The aim is to find the pressure that brings the lattice parameter a of Mg (hcp) to 3.1612 Å, within 0.0020 Å. Each run is a PET-MAD-S 1.6 calculation in UPET. For reference, the available settings are 0, 0.5, 1 and 1.5 GPa, and no others.

At 0 GPa, the first calculation yields 3.1877 Å.

The current value is too high. From physics, pressure usually shortens the lattice parameters, so the search steps to 0.5 GPa. This gives 3.1740 Å.

A linear estimate from the last two runs puts the target near 0.97 GPa. The closest setting that can be used is 1 GPa, and it gives 3.1606 Å.

The value is now close enough to 3.1612 Å, and the search ends after three runs.

Below, the runs described in this text are set out in the order they were done.

| pressure (GPa) | a (Å) |
|---|---|
| 0 | 3.1877 |
| 0.5 | 3.1740 |
| 1 | 3.1606 |